# The share of Mg replaced by Zn that gives MgO (rock salt) a chosen band gap

At which share of Mg replaced by Zn does the band gap of MgO (rock salt) reach 1.318 eV? A deviation of 0.090 eV is allowed. The runs use PBE+D3(BJ) in ABINIT. The geometries were not relaxed in this step. They had been relaxed with PBE before. The settings at which a calculation may be performed are restricted to 0, 25, 50, 75 and 100 %.

The first result is 1.090 eV. It comes from the run at 75 %. The result falls short of the target. A second run is needed to find the direction. At 100 % the value is 0.790 eV. Draw a straight line through the last two results. It meets the target near 56 %. The closest setting is 50 %, which gives 1.530 eV. Between 50 % and 75 % there is no other setting. The target, 1.318 eV, falls between their results. Neither is close enough. The best result is 1.530 eV, from 50 %. Interpolating linearly gives an estimate of about 62 %.